Biaxial strain in the plane normal to [001] and the energy above the undeformed crystal of GaP (zinc blende): locating a target value

The task is to find the biaxial strain in the plane normal to [001] at which GaP (zinc blende) has an energy above the undeformed crystal of 2.0 meV/atom. A deviation of 0.6 meV/atom is allowed. Each run is a calculation with r2SCAN, done in the unnamed plane-wave code. The allowed settings are -3, -2.5, -2, -1.5, -1 and -0.5 %. We cannot run a calculation at any other setting.

Start with -0.5 %. The calculation returns 0.5 meV/atom. We have a value that is too low. It is known that the energy rises as the crystal is deformed further. This points to -2 % as the next setting. That run gives 8.0 meV/atom. The target lies between the results at -2 % and -0.5 %. So the next run is at -1 %, between the two. It gives 2.0 meV/atom. This meets the target of 2.0 meV/atom within the tolerance. The search took three runs.